Selecting from crystals of space group F-43m by Debye temperature

Calculations with MACE-MPA-0 in MACE, done for one candidate at a time, are used to find which of 15 crystals of space group F-43m has a Debye temperature of 353 K, within 10 K. Listed below is the volume per atom for each candidate, as found in earlier calculations.

| candidate | volume per atom (Å³) |
|---|---|
| InMo4S8 | 18.97 |
| BaNaTiBiO6 | 13.88 |
| BaNaCePO6 | 12.97 |
| AlMo4Se8 | 20.83 |
| MgSc4CdO8 | 12.79 |
| TaVRuW | 15.37 |
| YTaMo4 | 18.27 |
| Hf5GeN8 | 12.74 |
| Mg4ZrSnO8 | 11.76 |
| AlCoCuRh | 12.64 |
| Si7SnC8 | 11.17 |
| Cr4InCuS8 | 18.61 |
| Li2InNi | 15.08 |
| Ta4FeTe4Se4 | 24.93 |
| MnCoRuSi | 12.20 |

Since earlier results for crystals of space group F-43m show a lower Debye temperature mostly where the volume per atom is larger, the candidates are chosen with this in mind.

1. The first candidate is AlCoCuRh, with a Debye temperature of 407 K.
2. Too high. Moving to a larger volume per atom, the next choice is BaNaTiBiO6 (13.88 Å³), which yields 478 K.
3. For BaNaTiBiO6, the value moved the wrong way despite the volume per atom, which shows that the volume per atom does not decide everything. The search continues from here. With the value above the target, YTaMo4 is tried next for its larger volume per atom of 18.27 Å³. The result is 289 K.
4. The last two results, joined by a straight line, point to a volume per atom of about 16.78 Å³. Taking TaVRuW (15.37 Å³), the closest remaining, gives 351 K.

The target of 353 K is met within the tolerance by this crystal, and no further candidates are needed.